The aim is to identify, among 10 crystals of space group C2/m, one with a transverse speed of sound of 2.485 km/s within 0.090 km/s, and to this end the candidates are calculated one at a time with SevenNet-l3i5 in SevenNet. For each of the candidates, the volume per atom is known from previous calculations, as summarised in the table that follows.

| candidate | volume per atom (Å³) |
|---|---|
| Y6ScAlN8 | 13.7 |
| ZrHfO4 | 14.5 |
| CoRu5Sn6 | 19.4 |
| Sr2TaRuO6 | 13.0 |
| CoNi2Sn2S2 | 16.4 |
| Lu3In2N5 | 13.2 |
| Co3Cu2 | 11.0 |
| Y6ScGaN8 | 13.8 |
| CaMnTe2 | 29.0 |
| Cs4TlF5 | 27.5 |

The choice of candidates is guided by earlier results for crystals of space group C2/m, in which the transverse speed of sound is mostly lower where the volume per atom is larger.

1. For the first candidate, CoRu5Sn6, the result is 1.927 km/s.
2. Since this is too low, a crystal with a smaller volume per atom is taken next: CoNi2Sn2S2, with a volume per atom of 16.4 Å³, which gives 1.918 km/s.
3. The outcome for CoNi2Sn2S2 goes against the rule of thumb, since it lies further from the target, and so the volume per atom cannot be all that matters. The search carries on. Because the value is below the target, Sr2TaRuO6 is tried next, since its volume per atom of 13.0 Å³ is smaller. It returns 2.515 km/s.

It follows that this is the crystal being looked for, found after three runs.